**Setting the strain along [001] under uniaxial stress to obtain a target volume per atom for W2MoO9 (Cmmm)**

The task is to find the strain along [001] under uniaxial stress at which W2MoO9 (Cmmm) has a volume per atom of 15.73 Å³, to within 0.02 Å³, using calculations with MACE-MPA-0 in MACE 0.3.16. Only -0.75, 0, +0.75 and +1.5 % are available as settings for the runs, and any answer must be chosen from among them.

The first calculation, at 0 %, yields 15.64 Å³. Since the value is too low and stretching a crystal usually gives it more volume, there is no need to test settings on the other side. The next run, at +0.75 %, produces 15.74 Å³. The value 15.74 Å³ at +0.75 % meets the target, so we stop here, having made two runs.